We ask at which biaxial strain in its plane the electron affinity of ZrSe3 (single layer) reaches 4.912 eV, within 0.010 eV. r2SCAN calculations in VASP answer this. Before these calculations, all structures had been relaxed with PBEsol. Calculations are available only at -0.8, 0, +0.8 and +1.6 %.

Run one uses 0 % and gives 4.992 eV. Too high so far. With one run, the way is unclear. We test +1.6 %, which gives 4.878 eV. A straight line through the last two points meets the target near +1.12 %. We take +0.8 %, the nearest setting, which gives 4.933 eV. No setting meets the tolerance. The target of 4.912 eV lies between the results for +0.8 % and +1.6 %, two neighbouring settings. The closer one is +0.8 %, with 4.933 eV. A straight line between the two results reaches the target near +1.11 %.